Question: which of 10 crystals of space group P4/mmm reaches a mean nearest-neighbour distance of 2.1475 Å, within 0.0200 Å? Candidates are taken one by one and calculated with optB86b-vdW in VASP. Below, the candidates are listed with their known mean atomic masses.

| candidate | mean atomic mass (u) |
|---|---|
| Ni5GeAs | 63.00 |
| Al2Co | 37.63 |
| ScAlN2 | 24.99 |
| TiTaC2 | 63.21 |
| RbCoF3 | 40.28 |
| CoRuMo2 | 87.98 |
| WMoSi4 | 65.36 |
| Ta2Al5Rh | 74.97 |
| MnPd | 80.68 |
| NiW | 121.27 |

To choose among the candidates, we use what earlier results show for crystals of space group P4/mmm: a higher mean atomic mass mostly comes with a larger mean nearest-neighbour distance.

Candidate 1 is Ta2Al5Rh. The calculation gives 2.7300 Å. Too high, so a lower mean atomic mass is wanted next. ScAlN2, with 24.99 u, gives 2.1557 Å. This crystal is the one that was looked for, so the search stops here.